This brief searches 11 crystals of space group P3m1 that contain nitrogen for a band gap of 4.878 eV within 0.200 eV. Candidates are calculated one by one with HSE06@PBE in GPAW. Each structure had first been relaxed with r2SCAN.

The mean atomic mass of each candidate is already known and is listed below.

\begin{tabular}{lr}
\hline
candidate & mean atomic mass (u) \\
\hline
Al7BN8 & 19.48 \\
AlIn4BN6 & 48.43 \\
Al5BN6 & 19.15 \\
AlB2PN2 & 17.93 \\
AlIn2N3 & 49.77 \\
AlGaIn6N8 & 56.11 \\
YAlBN3 & 28.12 \\
Al2InBN4 & 29.45 \\
Ga3InN4 & 47.50 \\
Al3GaIn4N8 & 45.13 \\
AlGa2N3 & 34.74 \\
\hline
\end{tabular}

In crystals of space group P3m1 that contain nitrogen, as earlier results show, a smaller band gap mostly accompanies a higher mean atomic mass. The search uses this as a guide.

First comes Al3GaIn4N8. Its band gap is 1.561 eV. Too low, so the search moves to a lower mean atomic mass and takes Al5BN6, with 19.15 u. The result is 5.551 eV. A linear estimate from the last two results places the target near a mean atomic mass of 23.53 u. The closest remaining candidate is Al7BN8, at 19.48 u, which gives 5.247 eV. As the value is above the target, Al2InBN4 is chosen next for its higher mean atomic mass of 29.45 u. It yields 2.426 eV. Below target. Next is YAlBN3, whose mean atomic mass is lower, at 28.12 u. It returns 2.791 eV. Search closed without a match. On the results so far and the rule guiding the search, the wanted crystal should have a mean atomic mass between 19.48 u and 28.12 u, but none of the untried candidates falls within that range. The nearest result was that of Al7BN8, at 5.247 eV.